For Si3Ge5Sn2 (Imm2), we ask which strain along [010] under uniaxial stress gives a minimum direct gap of 0.612 eV, with a tolerance of 0.003 eV, and answer it with r2SCAN runs in GPAW 26.7.0. Runs can be performed at -1.5, 0, +1.5 and +3 %, but not at any intermediate setting.

At +3 %, the first result is 0.450 eV. A value that is too low at an end setting leaves only one direction open. Moving that way, we try +1.5 % next and find 0.555 eV. The last two runs suggest, on a straight line, a setting of about +0.7 %. We use 0 % and get 0.612 eV. This is within the tolerance, so the search ends here after three runs.